Question: at what biaxial strain in the (0001) plane is the basal-plane lattice thermal conductivity at 300 K of Ga3AsP2 (P3m1) equal to 36.1 W/(m K), within 0.1 W/(m K)? Method: PET-OMAD-S calculations with UPET. Keep in mind that runs can be done at -2.25, -1.5, -0.75 and 0 % and nowhere in between.

The search begins at 0 %, which gives 34.8 W/(m K).

The first result, taken at an end of the range, was too low. That leaves settings on one side only, so we go on with -0.75 %, which yields 35.7 W/(m K).

The result moved toward the target but did not reach it. Going further, to -2.25 %, gives 36.5 W/(m K).

A straight line through the last two runs reaches the target at about -1.50 %. The nearest available setting is -1.5 %, which gives 36.3 W/(m K).

Neither -1.5 % nor -0.75 % lands within the tolerance, although their results lie on either side of 36.1 W/(m K). Of the two, -1.5 % comes closest, with 36.3 W/(m K). Linear interpolation suggests the target would be met at about -1.25 %.